Screening crystals of three elements for a target transverse speed of sound

We search 9 crystals of three elements for a transverse speed of sound of 3.0 km/s. The tolerance is 0.1 km/s. Candidates are calculated one after the other with MACE-MPA-0 in MACE. Earlier calculations provide the following values of mean nearest-neighbour distance.

```json
[
  {"candidate": "In5Sb2As3", "structure": "I-4m2", "mean nearest-neighbour distance (Å)": 2.7422},
  {"candidate": "B5As2P3", "structure": "R3m", "mean nearest-neighbour distance (Å)": 1.9889},
  {"candidate": "Fe3CoB4", "structure": "Imm2", "mean nearest-neighbour distance (Å)": 1.9476},
  {"candidate": "CoNiCu2", "structure": "P4mm", "mean nearest-neighbour distance (Å)": 2.4859},
  {"candidate": "Al2CoPt", "structure": "P4/mmm", "mean nearest-neighbour distance (Å)": 2.5897},
  {"candidate": "BaTiO3", "structure": "cubic perovskite", "mean nearest-neighbour distance (Å)": 2.1827},
  {"candidate": "TiSiO4", "structure": "F-43m", "mean nearest-neighbour distance (Å)": 1.6589},
  {"candidate": "PbTiO3", "structure": "P4mm", "mean nearest-neighbour distance (Å)": 1.9939},
  {"candidate": "Ta5Nb5Si6", "structure": "I-4", "mean nearest-neighbour distance (Å)": 2.5644}
]
```

The choice follows a trend from earlier results for crystals of three elements: where the mean nearest-neighbour distance is larger, the transverse speed of sound is mostly lower. A first calculation, for Fe3CoB4, gives 4.8 km/s. Since the value is too high, we try Ta5Nb5Si6. Its mean nearest-neighbour distance of 2.5644 Å is larger. The result is 3.7 km/s. This is too high, so a crystal with a larger mean nearest-neighbour distance is next: In5Sb2As3, with 2.7422 Å. It gives 1.9 km/s. Linear estimate: a mean nearest-neighbour distance of about 2.6335 Å. Nearest remaining candidate: Al2CoPt, at 2.5897 Å. Result: 2.7 km/s. The search ended without a match. The results so far and the search rule place the wanted mean nearest-neighbour distance between 2.5644 Å and 2.5897 Å. No untried candidate falls in that range. The closest result was that of Al2CoPt, at 2.7 km/s.